Here is how I looked for the strain along [111] under uniaxial stress that brings the c-axis Drude plasma energy of TiN (rock salt) to 7.773 eV, within 0.030 eV. All runs used PBEsol in the unnamed plane-wave code. The setup allows runs at -2, -1, +1 and +2 %, but not at any other setting.

Starting at -2 %, the calculation gave 8.146 eV. After the first result came back too high at an end of the range, the search could only go one way. -1 % was next in line and returned 8.031 eV. A linear estimate from the last two runs gives about +1.2 %. Running at +1 %, the nearest setting available, gave 7.758 eV. With that, the target of 7.773 eV is met within the tolerance, and the search is done.